## Screening of crystals of space group P-3m1 by effective electron mass

The aim is to identify which of 8 crystals of space group P-3m1 has an effective electron mass of 0.292 mₑ within 0.009 mₑ. Candidates are calculated one after another with PW91 in GPAW. These calculations were performed on structures that had already been relaxed at the PBE level.

The following table lists the minimum direct gap of every candidate, as known from earlier calculations.

```
candidate     minimum direct gap (eV)
Sc2GaInO6                       2.014
BaSr2MgSn2O8                    2.210
MgPb2Br6                        2.854
Rb2PtC2                         1.110
Na2PtC2                         0.406
K2PtC2                          0.981
Sc2GaInS6                       0.369
BaSr2MgGe2O8                    3.762
```

The choice of candidates is guided by earlier results for crystals of space group P-3m1, in which a larger minimum direct gap mostly goes with a larger effective electron mass. The calculation of BaSr2MgSn2O8 is carried out first and gives 0.360 mₑ. A smaller minimum direct gap is sought in the next candidate because the last result lies above the target. This leads to Sc2GaInO6, with 2.014 eV, which gives 0.291 mₑ. This is within the tolerance around the target of 0.292 mₑ, so this crystal is the one sought. The search is ended after two runs.